The aim here is to find the share of Pd replaced by Ir at which Pd (fcc) has a lattice parameter a of 3.8741 Å, to within 0.0020 Å, using PET-OMAD-S in UPET. The choice is restricted to the settings 0, 25, 50, 75 and 100 %, since runs are possible at these values only.

Our first run is at 100 % and gives 3.8290 Å. Next came 50 %, which gave 3.8436 Å. It was chosen because the first run, made at the outermost setting, had produced a value that was too low, leaving only the settings on one side. The step helped, though not enough. Continuing to 0 % gives 3.8740 Å. That is within the tolerance, so the search stops here.